Among 10 crystals that contain gold, we look for one with a mean nearest-neighbour distance of 2.4903 Å, to within 0.0080 Å. Each candidate is calculated in turn with PET-OMAD-S, using UPET.

We already know the mean atomic mass of all candidates, as follows.

```
candidate,structure,mean atomic mass (u)
Cu2AuCl3,P-3m1,71.7
CdAu,Pmma,154.7
Y2AuP3,P-6m2,78.0
Ga3In2AuBi6,P3m1,157.5
ZrAu2,I4/mmm,161.7
InAg3Au,R3m,127.1
Cu2AuSn,Pmmn,110.7
LiAuSb,P4/nmm,108.6
Au3Pt,Cu3Au type,196.5
AuPt,Imma,196.0
```

In earlier results for crystals that contain gold, the mean atomic mass and the mean nearest-neighbour distance mostly rise together: a higher mean atomic mass tends to come with a larger mean nearest-neighbour distance. This informs which candidate we take.

1. First we calculate Y2AuP3 and obtain 2.6970 Å.
2. The result exceeds the target. Next comes Cu2AuCl3, with a lower mean atomic mass of 71.7 u, and it gives 2.4893 Å.

The search is complete after two runs, since this crystal meets the requirement.